### Finding the right share of Rh replaced by Cu for a chosen transverse speed of sound in Rh (fcc)

The aim is to find the share of Rh replaced by Cu that gives Rh (fcc) a transverse speed of sound of 3.70 km/s, within 0.07 km/s. This is worked out with a series of calculations using PET-OMAD-S in UPET. The possible settings are 0, 25, 50, 75 and 100 %. Runs at other values are not an option.

The first run, at 25 %, gives 2.95 km/s. It is too low so far, but one run alone cannot tell us which way to move. A second run at 50 % gives 2.55 km/s. That was the wrong direction, so the next run goes the other way, to 0 %, and gives 3.75 km/s. This is close enough to the target of 3.70 km/s, and the search stops.